Which of 15 crystals of three elements has a mean nearest-neighbour distance of 1.954 Å, to within 0.040 Å? Calculations with MACE-MPA-0+D3(BJ) in MACE, one candidate at a time, answer this. The mean atomic mass of all candidates is already available, as shown in the following table.

```
candidate	structure	mean atomic mass (u)
HfSn2O6	I4/mmm	56.9
SiGeO4	P2	27.5
Si3GeO8	C2/m	23.7
Hf2Se3S	P3m1	104.3
BaTiO3	Amm2	46.6
HfSiO4	Pmn2_1	45.1
AlBiO3	P4mm	56.8
Si2PbN4	Imma	45.6
Al2TeO6	P4_2/mnm	30.8
Sn4Se5S3	Cm	80.5
AlIn3O6	R3	46.7
Ge2AsP	Cm	62.8
GeCO4	C2	24.8
Ga4Se3S	Cm	68.5
TaVO5	P2_1/m	44.6
```

For crystals of three elements, previous results suggest that the mean nearest-neighbour distance is usually larger when the mean atomic mass is higher. This steers the search. We start with GeCO4, which gives 1.469 Å. Too low, then, so we look for a higher mean atomic mass and pick AlBiO3 (56.8 u). The result is 1.942 Å. This is the crystal in question, found after two runs.